WMo (Cmme): reaching a target lattice parameter a by varying the pressure

Our aim is a lattice parameter a of 3.122 Å for WMo (Cmme), within 0.002 Å, by choosing the pressure. We find the right setting through PBEsol calculations done with VASP 6.6.1. For this question, results are available only for 0, 3, 6 and 12 GPa.

We start with 0 GPa and obtain 3.141 Å. We know that pressure usually shortens the lattice parameters. With the current value too high, this points to 6 GPa as the next setting, and the run there gives 3.122 Å. That lies close enough to the target of 3.122 Å, and the search is complete after two runs.